We sought the thickness of a film with (010) faces at which the surface energy of Ta2VCN2 (Amm2) reaches 3.869 J/m² within 0.005 J/m², using LDA calculations in Quantum ESPRESSO. Calculations are available only at the following settings: 4.5, 8.9, 13.4 and 17.8 Å.

The first run, at 8.9 Å, gives 3.954 J/m².
This lies above the target. A second run at 17.8 Å, needed to determine the direction of change, yields 3.965 J/m².
Since the last step increased the deviation, we turned to the other side, at 4.5 Å, which gives 3.869 J/m².
This agrees with the target of 3.869 J/m² within the tolerance, and the search ends after three runs.